The mean nearest-neighbour distance of ZrO2 (P4_2/nmc) should come to 2.0680 Å, within 0.0005 Å. I search over the strain along [110] under uniaxial stress, with PBEsol in VASP 6.6.1. My choice is limited to -2.25, -1.5, -0.75 and 0 %.

I start at -1.5 %. It gives 2.0710 Å.

The value so far is too high. Since stretching a crystal usually moves its atoms apart, I moved to -2.25 %, which gave 2.0677 Å.

This result is within the tolerance, so no further runs are needed.